The aim was a mean nearest-neighbour distance of 2.708 Å for TaW12Mo (P-1), with a tolerance of 0.001 Å, reached by varying the strain along [010] under uniaxial stress. All runs were done in the unnamed code at the PBEsol level. Runs were available for 0, +1, +2 and +3 %, and only for these.

A first run was made at 0 %. It gave 2.724 Å.

Next came +1 %, which gave 2.720 Å. It was chosen because the first run, made at an extreme setting, had given a value that was too high, leaving settings on one side only.

The direction was right but the target was not yet reached, so a run at +2 % followed, giving 2.714 Å.

A linear estimate from the last two runs put the target at about +3.0 %. The run was made at +3 %, the closest setting available, and gave 2.708 Å.

The result lay within the tolerance of the target, so no further runs were made.